I want to find which of 11 crystals of space group Amm2 has a density of 10.53 g/cm³, within 0.30 g/cm³. I calculate the density one candidate at a time with LDA in SIESTA.

The candidates and their mean atomic masses, which are already known:

| candidate | mean atomic mass (u) |
|---|---|
| NiCu5Sn2 | 76.73 |
| NaLi2S3 | 22.18 |
| GaAgSeS | 72.16 |
| Ir2Ru | 161.84 |
| Al12CuRu | 34.89 |
| In2W2GeP | 116.82 |
| Ca4Mg7Zn | 32.99 |
| HgSn3Te3Se | 127.31 |
| Na3TaNb2O9 | 38.65 |
| TaRe2Mo2P5 | 90.01 |
| V6BC3 | 35.25 |

The choice is guided by earlier results for crystals of space group Amm2, where a higher mean atomic mass has mostly come with a higher density.

Starting with V6BC3, I obtain a density of 6.55 g/cm³.

Too low, so I move to a higher mean atomic mass and pick NiCu5Sn2 (76.73 u). The result is 9.72 g/cm³.

Going by a straight line through the last two results, the target lies near a mean atomic mass of 87.33 u. The closest remaining candidate is TaRe2Mo2P5, at 90.01 u, which gives 10.60 g/cm³.

So this is the one, found after three runs.